The task is to find which of 10 crystals that contain boron comes to a minimum direct gap of 1.53 eV, allowing 0.10 eV. The candidates are calculated with revPBE in SIESTA, one at a time. The following table shows the volume per atom of the candidates, which is known from earlier calculations.

```
candidate,structure,volume per atom (Å³)
AlBP2,P-4m2,16.328
BN,wurtzite,6.016
BC2N,Pmm2,6.038
InBN2,P3m1,11.010
B4C3,R-3m,6.491
BPC2,Pmm2,8.566
InBN2,P-4m2,10.423
BP,zinc blende,12.068
InBP2,P-4m2,18.601
B4C,R-3m,7.576
```

Earlier results for crystals that contain boron show that those with a larger volume per atom mostly have a lower value of the minimum direct gap. This was used to guide the choice of candidates.

1. The first calculation is for B4C3 and gives 2.34 eV.
2. Since the result is above the target, a crystal with a larger volume per atom is chosen next. This is B4C, whose volume per atom is 7.576 Å³, and it gives 1.47 eV.

This result is close enough to the target of 1.53 eV, so the search ends with this crystal after two runs.